Which of 12 films with (110) faces reaches an ionisation energy of 8.390 eV, within 0.100 eV? Candidates are calculated one after another with r2SCAN in GPAW. Earlier calculations provide the following band gaps for the candidates.

| candidate | crystal structure | film | band gap (eV) |
|---|---|---|---|
| SiO2(110) | rutile | 11.9 Å | 4.928 |
| TlCuSe2(110) | I-42d | 6.2 Å | 0.342 |
| SnSeS(110) | Imma | 8.0 Å | 0.998 |
| BP(110) | zinc blende | 14.4 Å | 0.597 |
| Si3Ge(110) | Cmcm | 19.0 Å, H-capped | 0.941 |
| CaC2(110) | I4/mmm | 8.1 Å | 1.917 |
| HfSi2C3(110) | Cmc2_1 | 5.0 Å | 1.332 |
| LiCl(110) | rock salt | 9.0 Å | 5.742 |
| SiGe(110) | Imm2 | 3.4 Å, H-capped | 2.075 |
| GaAgSe2(110) | I-42d | 8.4 Å | 1.788 |
| Cs2SnCl6(110) | Fm-3m | 14.6 Å | 3.176 |
| Zn2CdO3(110) | Cmc2_1 | 10.1 Å | 1.088 |

In earlier results for films with (110) faces, the band gap and the ionisation energy mostly rise together. A candidate with a larger band gap is therefore expected to have a higher ionisation energy.

1. TlCuSe2(110) is calculated first and gives 5.088 eV.
2. SiO2(110) follows, chosen for its larger band gap of 4.928 eV. Result: 8.321 eV.

This is close enough to 8.390 eV. The crystal sought has been found after two runs.